The question is at which biaxial strain in the (001) plane the minimum direct gap of PbZrO3 (P4mm) reaches 2.618 eV, within 0.020 eV. This can be answered with calculations using PBEsol in VASP. Runs can be set up at -2, -1, 0, +1 and +2 %, but not at any setting other than these.

Starting at +1 %, the calculation gives 2.504 eV. That is too low, and from one run alone it is not clear which way to go, so a second run is made at 0 %. It gives 2.580 eV. The change was in the right direction, only too small. Continuing to -2 % gives 2.759 eV. Going between -2 % and 0 %, where the target must lie, the run at -1 % gives 2.665 eV. Between the neighbouring settings -1 % and 0 % the result passes through 2.618 eV, but neither run lands within tolerance, so no setting qualifies. The nearest is 0 %, giving 2.580 eV. A linear estimate between the two places the target near -0.4 %.